GaIn3N4 (Pm): vary biaxial strain in the (001) plane until the density is 6.85 g/cm³ (tolerance 0.02 g/cm³). Calculated with PBEsol using VASP. Runs are available only at -2, -1, 0, +1 and +2 %.

Initial setting -2 %, result 6.94 g/cm³. Because stretching a crystal usually lowers its density, a value that is too high calls for a step toward -1 %. Run at -1 %: 6.86 g/cm³. This is within the tolerance around the target of 6.85 g/cm³, so the search ends here after two runs.